Finding a crystal with a chosen bulk modulus among crystals of three elements

We look for a crystal among 13 crystals of three elements whose bulk modulus is 318.03 GPa, to within 8.00 GPa. Each candidate is calculated in turn with PET-OMAD-S, using UPET. The table below gives the mean nearest-neighbour distance of the candidates, as obtained in earlier calculations.

```
candidate         mean nearest-neighbour distance (Å)
ZrHf2B6 (R-3m)                                   2.04
Ta6SnPb (Pm-3)                                   2.70
Al2CuRu3 (P-3m1)                                 2.54
Cu2AgSn (Pmn2_1)                                 2.70
Na2Ag3Cl5 (C2/m)                                 2.73
CaMgS2 (P4/mmm)                                  2.72
Li8TeS3 (Pm-3m)                                  2.51
BaLaSi4 (P2/m)                                   2.63
PdPtSi (P-62m)                                   2.44
TaWN (P4/nmm)                                    2.18
Ga2BiP (I-42d)                                   2.46
Sc3NiPt2 (P-3m1)                                 2.74
Hf3TiN4 (Pm-3m)                                  2.22
```

Earlier results for crystals of three elements show that those with a larger mean nearest-neighbour distance mostly have a lower bulk modulus. This guides the choice of the next candidate.

1. The first candidate is PdPtSi, and its bulk modulus comes out as 208.81 GPa.
2. To bring the value up, we go to a smaller mean nearest-neighbour distance. The candidate TaWN, at 2.18 Å, gives 320.68 GPa.

Since this is within the tolerance of the target, no further crystals need to be examined.